Computational search for a given longitudinal speed of sound in crystals that contain oxygen

From a set of 13 crystals that contain oxygen, a crystal with a longitudinal speed of sound of 7.5 km/s, within 0.1 km/s, is to be found by successive HSE06 calculations with the unnamed code. The candidates are listed below together with their known mean atomic masses.

| candidate | structure | mean atomic mass (u) |
|---|---|---|
| KTaO3 | cubic perovskite | 53.6 |
| Ba2TiSnO6 | Fm-3m | 53.7 |
| BaSiO3 | cubic perovskite | 42.7 |
| CdBiO3 | R3 | 73.9 |
| CeO2 | fluorite | 57.4 |
| SrGeO3 | cubic perovskite | 41.6 |
| SrTiO3 | R3m | 36.7 |
| BaTiO3 | cubic perovskite | 46.6 |
| CeSnO4 | R-3m | 53.8 |
| BaGeO3 | cubic perovskite | 51.6 |
| BaSnO3 | cubic perovskite | 60.8 |
| TaAgO3 | cubic perovskite | 67.4 |
| Cd2BiSbO6 | R3 | 65.2 |

Earlier results for crystals that contain oxygen show that a higher mean atomic mass mostly goes with a lower longitudinal speed of sound, and this trend is used to guide the choice of candidates. The search begins with BaSnO3, for which a longitudinal speed of sound of 6.4 km/s is calculated. The value falls short of the target, so a candidate with a lower mean atomic mass is chosen. For BaTiO3 (46.6 u), 7.5 km/s is obtained. The target of 7.5 km/s is thus met by this crystal, and no further candidates were examined.